Among 17 crystals that contain indium, we look for one whose maximum zone-centre phonon frequency without LO shift lies within 9.0 cm⁻¹ of 465.2 cm⁻¹. The calculations use SIESTA at the PBE level, one candidate at a time.

The candidates and their mean nearest-neighbour distance, as found in earlier calculations, are as follows.

| candidate | structure | mean nearest-neighbour distance (Å) |
|---|---|---|
| InNi | P6/mmm | 2.66 |
| In4CuAu | I422 | 2.88 |
| In3Cu2Au2Sn | Pmm2 | 2.75 |
| NaScInHg | P4/nmm | 3.07 |
| InAs | wurtzite | 2.69 |
| AlGaInSb3 | P3m1 | 2.75 |
| In4CuPd | I422 | 2.84 |
| InAuSb2 | P3m1 | 2.77 |
| La3In | Cu3Au type | 3.61 |
| In4CuAg | I422 | 2.89 |
| Ga3InSb2As2 | Amm2 | 2.61 |
| RbInTe2 | I4/mcm | 3.10 |
| Cs2RbInF6 | Fm-3m | 2.44 |
| Al2In | CdI2 type | 2.93 |
| AlInSbAs | R3m | 2.60 |
| In3Ge2 | C2/m | 3.10 |
| InCd2O | Cmcm | 2.55 |

The search draws on a trend seen in earlier results for crystals that contain indium, where a larger mean nearest-neighbour distance mostly comes with a lower maximum zone-centre phonon frequency without LO shift.

We begin with In4CuAu, which gives 180.1 cm⁻¹.

As the value falls short of the target, a crystal with a smaller mean nearest-neighbour distance is chosen next. This is Cs2RbInF6, at 2.44 Å, and the result is 461.8 cm⁻¹.

As this falls within the tolerance, the search ends with this crystal after two runs.